Adjusting the share of Pb replaced by P to set the lattice parameter a of KPb2 (cubic Laves)

The target is a lattice parameter a of 8.2742 Å for KPb2 (cubic Laves), with a tolerance of 0.0800 Å. We vary the share of Pb replaced by P and calculate each setting with r2SCAN in GPAW 26.7.0. For this question the available settings are 0, 25, 75 and 100 %. Intermediate values cannot be run.

A first run at 0 % yields 9.4683 Å.

Because the first run already sat at the end of the range and came out too high, every remaining setting lies on one side of it. We therefore continued with 25 % and obtained 9.0832 Å.

A linear estimate from the last two runs puts the target near 78 %. We run at 75 %, the closest setting available, and get 8.3193 Å.

Since this is within the tolerance, we stop here.